# The share of Al replaced by In that gives AlN (rock salt) a chosen mean nearest-neighbour distance

The target is a mean nearest-neighbour distance of 2.1808 Å for AlN (rock salt), within 0.0200 Å. The setting to vary is share of Al replaced by In. Each run uses PET-OMat-S in UPET. The settings at which a calculation may be performed are restricted to 0, 25, 50, 75 and 100 %.

The search begins at 100 %. There the value is 2.3571 Å. An end setting was tried first, and the value was too high. The remaining settings all lie on one side of it. Next comes 50 %, which gives 2.2196 Å. Draw a straight line through the last two results. It meets the target near 36 %. The closest setting is 25 %, which gives 2.1399 Å. The available settings cannot reach 2.1808 Å. The target lies between the results of the neighbours 25 % and 50 %. Each result is outside the tolerance. The nearer one belongs to 50 %: 2.2196 Å. On a straight line, the target would be reached at about 38 %.